The question was at which biaxial strain in the (010) plane the minimum direct gap of GaAlN2 (Pm) reached 4.06 eV, within 0.03 eV. We answered it with HSE06@PBE calculations in GPAW. The geometries came from an earlier relaxation with PBEsol. We could run the calculations at -2.4, -1.2, 0, +1.2 and +2.4 % and at no other settings.

The first run was at -2.4 %. It gave 4.47 eV. The first run had used the setting at one end of the range. Its result was too high. Only settings on one side were left. The next was -1.2 %. It gave 4.39 eV. Fitting a straight line to the last two points gave about +3.7 %. At +2.4 %, the nearest available setting, the value was 3.80 eV. From the last two runs, a straight line gave about +0.8 %. We took +1.2 %, the closest available. It gave 4.06 eV. That met the tolerance. The search was over after four runs.